This section determines the biaxial strain in the (001) plane that gives AlAs (zinc blende) a band gap of 2.193 eV, within 0.010 eV, from LAK calculations in VASP. The available settings are limited to -3, -2, -1 and 0 %.

A first run at −2 % gives a value of 2.029 eV. The result lies below the target, so we probe −3 % to see which way the value moves. This run gives 1.943 eV.

A straight line through the last two runs reaches the target at about −0.1 %. The nearest available setting is 0 %, which gives 2.192 eV. This lies within the tolerance of the target, and the search ends here.